Using PBEsol in Quantum ESPRESSO, I searched for the strain along [110] under uniaxial stress at which Na2Te (antifluorite) has a volume per atom of 31.90 Å³, within 0.03 Å³. As for the grid, it covers -1.6, -0.8, 0, +0.8 and +1.6 % and nothing in between, since no other settings could be run.

A first run at 0 % yields 31.64 Å³. The value so far is too low. Since stretching a crystal usually gives it more volume, the next setting to try is +0.8 %, which gave 31.76 Å³.

Drawing a straight line through the last two points puts the target near +1.73 %. At +1.6 %, the closest setting available, the result is 31.89 Å³. Close enough: the result is within tolerance, and three runs were needed in total.